We determine the biaxial strain in the (0001) plane at which the mean nearest-neighbour distance of InSe (P6_3/mmc) reaches 2.6594 Å to within 0.0008 Å, using MACE-MPA-0+D3(BJ) calculations in MACE 0.3.16. The search is restricted to the discrete settings 0, +0.5, +1 and +1.5 %.

Starting at +1 %, we obtain 2.6701 Å. The result to date is too high. It is established that stretching a crystal usually moves its atoms apart, so the search continues with 0 %, for which a value of 2.6597 Å is obtained. As this matches 2.6594 Å within the tolerance, the procedure is complete after two runs.